The task is to identify which of 15 crystals that contain oxygen has an effective electron mass within 0.05 mₑ of 1.61 mₑ, calculating the effective electron mass with PW91 in VASP 6.6.1 for one candidate at a time. Lattice parameters and atomic positions were fixed at the values from a PBE relaxation. The candidates and their band gaps, as obtained in earlier calculations, are as follows.

| candidate | structure | band gap (eV) |
|---|---|---|
| SnSiO4 | Cmmm | 1.854 |
| Cd2Sb2O7 | C2/m | 0.835 |
| SrMgNb2Pb2O9 | P-3m1 | 2.744 |
| HgSO4 | Pmn2_1 | 1.442 |
| CdSO4 | Pmn2_1 | 3.073 |
| CsYSO | Pmm2 | 1.503 |
| ZrSiO4 | Cmmm | 1.414 |
| Hf2SiSnO8 | Pc | 2.822 |
| YNbO4 | P2_1 | 2.888 |
| BaSrHfTiO6 | Cm | 2.421 |
| Ba2ZrTiO6 | P4/mmm | 2.159 |
| HfSiO4 | Cmmm | 1.773 |
| CaSn2PbO6 | P4/mmm | 1.258 |
| YTaO4 | P2_1 | 3.138 |
| Zn4SiGeO8 | I-4 | 2.240 |

Within crystals that contain oxygen, earlier results link a larger band gap to a larger effective electron mass in most cases. Candidates are chosen with this in mind.

For CdSO4, the first candidate, the effective electron mass comes out at 0.43 mₑ. To bring the value up, YTaO4 is chosen for its larger band gap of 3.138 eV. It yields 1.60 mₑ. With this result the crystal in question is found, after two runs.